The mean nearest-neighbour distance of crystals that contain arsenic: a search for a given value

Calculations with PBE in VASP were made, one candidate at a time, to find which of 11 crystals that contain arsenic reached a mean nearest-neighbour distance of 2.62 Å, within 0.03 Å. The table below gives the mean atomic mass of every candidate, which was known beforehand.

```
candidate      structure  mean atomic mass (u)
Y2In3BAs6             Cm                    82
Al2In3BiAs4          R3m                    91
Ga3AsN2            I-4m2                    52
AlGaIn2As4            Pm                    78
NaAuAs          P6_3/mmc                    98
Al5Sb2As2P            Cm                    56
In5As2P3             R3m                    82
Cu6SbAsS8             Pm                    52
Ga2In3As5             Cm                    86
Sn4As3P            Pm-3m                    91
Al2Ga3InAs2N4         Cm                    49
```

Among crystals that contain arsenic, earlier results had shown that a higher mean atomic mass was mostly accompanied by a larger mean nearest-neighbour distance. I used this to choose the next candidate.

Starting with NaAuAs, the mean nearest-neighbour distance was found to be 2.78 Å.

As the result lay above the target, Y2In3BAs6 was taken next for its lower mean atomic mass of 82 u, and it gave 2.51 Å.

This was too low, so a crystal with a higher mean atomic mass was tried next: Al2In3BiAs4, with a mean atomic mass of 91 u. It gave 2.61 Å.

With this result the crystal being looked for had been found, after three runs.